### Locating the pressure at which CsRbPb2I6 (P4/mmm) attains a target lattice parameter c

At which pressure does the lattice parameter c of CsRbPb2I6 (P4/mmm) come to 11.7660 Å, within 0.0500 Å? This question is addressed by PET-MAD-S 1.6 calculations performed with UPET. The search is restricted to the discrete settings 0, 1.5, 3, 4.5 and 6 GPa.

Starting at 0 GPa, we obtain 12.6742 Å. The result to date is too high. It is established that pressure usually shortens the lattice parameters, so the search continues with 3 GPa, for which a value of 12.1065 Å is obtained.

The last two runs, joined by a straight line, indicate a setting of about 4.8 GPa. The nearest available choice is 4.5 GPa, returning 11.9212 Å. A linear estimate from the two latest runs gives approximately 5.8 GPa. Running at the nearest available setting, 6 GPa, yields 11.7670 Å. The target is reproduced within the tolerance, and the search terminates at this point.